We look for a crystal among 8 crystals that contain titanium with a density of 5.82 g/cm³. A deviation of up to 0.20 g/cm³ is accepted. Each candidate is calculated separately with UPET at the PET-OMat-S level.

For all candidates, the mean atomic mass is known in advance:

| candidate | structure | mean atomic mass (u) |
|---|---|---|
| TiAlRu2 | Heusler | 69.25 |
| Ti3VO8 | P-4m2 | 26.88 |
| TiW3Si8 | Immm | 68.67 |
| TiVMoN3 | P3m1 | 39.46 |
| SrEuTi2O6 | I-42m | 43.13 |
| TiTa2Co9 | P4/mmm | 78.35 |
| TiTa2C3 | C2/m | 74.30 |
| HfTi2NbO8 | P422 | 41.26 |

In earlier results for crystals that contain titanium, candidates whose mean atomic mass is higher mostly have a density that is higher. We rely on this when choosing. The first candidate is TiW3Si8. Its density comes out as 8.29 g/cm³. The result is above the target. The next candidate should have a lower mean atomic mass. We take SrEuTi2O6, whose mean atomic mass is 43.13 u, and get 5.89 g/cm³. The result is close enough to the target. So this crystal is the one we wanted.